Finding the strain along [0001] under uniaxial stress at which Au (P6_3/mmc) reaches a target volume per atom

To find the strain along [0001] under uniaxial stress that brings the volume per atom of Au (P6_3/mmc) to 16.943 Å³ (tolerance 0.006 Å³), we ran a series of EAM calculations in LAMMPS 22 Jul 2025. Within this study, runs can be made at -1.5, -0.75, 0, +0.75 and +1.5 % and at no other setting.

Our initial setting of 0 % gives 16.974 Å³. At this stage the result was too high. It is known that stretching a crystal usually gives it more volume, so -1.5 % was chosen next, giving 16.917 Å³. Linear estimation from the last two results places the target near -0.82 %, so we ran -0.75 %, which yields 16.944 Å³. No further settings were tried, as this value falls within the tolerance. The search thus required three runs.

The runs described above are listed below in the order in which they were performed.

```
strain (%),volume per atom (Å³)
0,16.974
-1.5,16.917
-0.75,16.944
```